The aim is to find the biaxial strain in the (001) plane at which the maximum atomic spin moment of NbCrCN (P4/mmm) reaches 2.31 μB, to within 0.01 μB. This is answered with PBEsol calculations in GPAW. It should be borne in mind that the workflow permits runs at 0, +0.8, +1.6 and +2.4 % alone.

The search begins at 0 %, where the value is 2.21 μB. Next is +1.6 %, which gives 2.30 μB. It was chosen because the first run, at an extreme of the range, gave a value below the target, so only one side of the range was left to search. The result is within tolerance, which concludes the search.